The task is to find the biaxial strain in the (001) plane that brings the in-plane stress of Na2ZnSiO4 (Pc) to −1.92 GPa, within 0.20 GPa, with PBE calculations in VASP 6.6.1. Runs could be performed at -2.4, -1.2, +1.2 and +2.4 % and at no other settings.

A first calculation at +2.4 % gives 2.13 GPa.

It is known that more stretching needs more tensile stress. As the current value is too high, the next run uses +1.2 % and gives 1.04 GPa.

By a linear estimate from the last two runs, the target lies at about −2.1 %. The nearest setting, −2.4 %, yields −1.80 GPa.

The search thus ends after three runs, the target of −1.92 GPa being met within the tolerance.